The volume per atom of crystals that contain yttrium and the search for a match

We look among 11 crystals that contain yttrium for a volume per atom of 12.266 Å³, within 0.700 Å³. The volume per atom is computed for a single candidate at a time, using revPBE in Quantum ESPRESSO. One property is known from the start: the mean atomic mass. The table lists it for every candidate.

\begin{tabular}{lrr}
\hline
candidate & structure & mean atomic mass (u) \\
\hline
LaYGa2O6 & P4/mmm & 46 \\
YInO3 & P3m1 & 50 \\
YAlO3 & R-3c & 33 \\
YBi & rock salt & 149 \\
YPtBi & half-Heusler & 164 \\
YAl2GaN4 & P-42m & 34 \\
YMg & CsCl type & 57 \\
YAl2N3 & P3m1 & 31 \\
LaYAl2O6 & R32 & 38 \\
LaYO3 & P3m1 & 55 \\
LuYO3 & P3m1 & 62 \\
\hline
\end{tabular}

The choice follows a trend seen in earlier results for crystals that contain yttrium. In these crystals, the volume per atom mostly rises with the mean atomic mass. A higher mean atomic mass usually means a larger volume per atom.

YInO3 comes first. It gives 13.547 Å³. To bring the value down, we need a lower mean atomic mass. LaYGa2O6 has 46 u and gives 11.853 Å³. This is the crystal the search was looking for.